**Finding the biaxial strain in the (001) plane that gives BaTiO3 (cubic perovskite) a chosen in-plane stress**

This search uses PBEsol in GPAW to find the biaxial strain in the (001) plane at which BaTiO3 (cubic perovskite) reaches an in-plane stress of 2.572 GPa within 0.500 GPa. Only a fixed set of settings is available for the runs, namely -1.5, -0.75, +0.75 and +1.5 %.

The first run, at +1.5 %, gives 4.892 GPa.

The result so far is too high. Since more stretching needs more tensile stress, the next setting should lie on the side that corrects this, so we ran +0.75 %, which gave 2.544 GPa. The value is within the tolerance, which completes the search after two runs.